# Screening crystals that contain gadolinium by maximum atomic spin moment

The question is which of 10 crystals that contain gadolinium reaches a maximum atomic spin moment of 7.00 μB, to within 0.01 μB. Each candidate is calculated separately with rSCAN, using VASP. The structures used here are not relaxed with the same method. They were relaxed earlier with PBEsol.

The table below lists the density of states near the Fermi level for each candidate. These values come from earlier calculations.

| candidate | DOS within 0.2 eV of the Fermi level (states/eV per atom) |
|---|---|
| GdGa (Cmcm) | 0.7 |
| GdGa (R-3m) | 0.6 |
| GdCd2 (cubic Laves) | 0.9 |
| GdGa (CsCl type) | 0.4 |
| GdPt5 (P6/mmm) | 0.7 |
| GdPtSn2 (P4/mmm) | 0.5 |
| GdCoAgB2 (I-4m2) | 0.6 |
| GdMg2 (cubic Laves) | 0.9 |
| GdInPt4 (F-43m) | 0.5 |
| GdZn (CsCl type) | 0.7 |

Among crystals that contain gadolinium, a higher density of states near the Fermi level mostly goes with a larger maximum atomic spin moment, as earlier results show. We use this to choose among the candidates.

Candidate 1 is GdInPt4, with a calculated maximum atomic spin moment of 6.78 μB.

To raise the result, we choose a higher density of states near the Fermi level. The candidate GdGa (Cmcm) (0.7 states/eV per atom) gives 6.94 μB.

This is too low, so the next candidate should have a higher density of states near the Fermi level. We take GdCd2, whose density of states near the Fermi level is 0.9 states/eV per atom. It gives 7.00 μB.

This crystal meets the target of 7.00 μB within the tolerance. The search ends here, after three runs.